Among 16 crystals that contain magnesium, the aim is a band gap of 2.2 eV within 0.1 eV. Candidates are calculated one after another with vdW-DF3-opt1 in Quantum ESPRESSO 7.5. From earlier calculations, the mean nearest-neighbour distance of every candidate is already known, as listed below.

\begin{tabular}{lrr}
\hline
candidate & structure & mean nearest-neighbour distance (Å) \\
\hline
Mg2TeSe & P4/mmm & 2.8400 \\
MgZrN2 & P3m1 & 2.0819 \\
MgTe & R3m & 2.7885 \\
Mg2AsN3 & Cmc2\_1 & 1.8953 \\
MgTe & NiAs type & 2.9596 \\
Mg2PN3 & Cmc2\_1 & 1.7867 \\
MgAg2GeSe4 & I-4 & 2.4641 \\
Mg3ZnS4 & P-43m & 2.3838 \\
SrMg2AsP & P3m1 & 2.7270 \\
MgScNO & P4/mmm & 2.1793 \\
MgC2 & C2/m & 1.5751 \\
CaMg3Se4 & Cm & 2.5911 \\
MgTe & rock salt & 2.9554 \\
Mg2SbN3 & Cmc2\_1 & 2.0184 \\
BaMg2AsP & P3m1 & 2.7706 \\
CaMg2AsP & P3m1 & 2.6792 \\
\hline
\end{tabular}

Among crystals that contain magnesium, a larger mean nearest-neighbour distance has mostly gone with a smaller band gap in earlier results, and the search uses this as a guide.

1. For MgAg2GeSe4, the first candidate, the result is 0.4 eV.
2. This is too low, so a crystal with a smaller mean nearest-neighbour distance comes next: MgC2, whose mean nearest-neighbour distance is 1.5751 Å. It gives 2.3 eV.

The target of 2.2 eV is met within the tolerance by this crystal, and no further candidates are needed.